At which biaxial strain in the (001) plane does the volume per atom of KTaO3 (cubic perovskite) reach 12.4 Å³, within 0.1 Å³? Calculations with PBE in VASP 6.6.1 answer this. Runs are possible only at -3, -2, -1 and 0 %.

Start at 0 %. The result is 13.1 Å³.

So far the value is too high. Since stretching a crystal usually gives it more volume, we move to -1 %. The result is 12.9 Å³.

From the last two runs, a straight line puts the target at about -3.5 %. The nearest setting is -3 %. There we get 12.4 Å³.

The result is close enough to 12.4 Å³. The search ends after three runs.

The table below lists all runs in the order in which they were made.

```
strain (%)  volume per atom (Å³)
0                           13.1
-1                          12.9
-3                          12.4
```